This memo describes a search for the biaxial strain in the (110) plane at which TiN (rock salt) has a mean nearest-neighbour distance of 2.0947 Å, with a tolerance of 0.0006 Å. The calculations use GFN1-xTB in tblite 0.8.0. Only the following settings can be evaluated: -1, 0, +1 and +2 %.

The first run, at 0 %, gives 2.0928 Å.

At this stage the result is too low. It is known that stretching a crystal usually moves its atoms apart. The search therefore moves to +1 %, where the value is 2.0943 Å.

This satisfies the tolerance, and the search is concluded.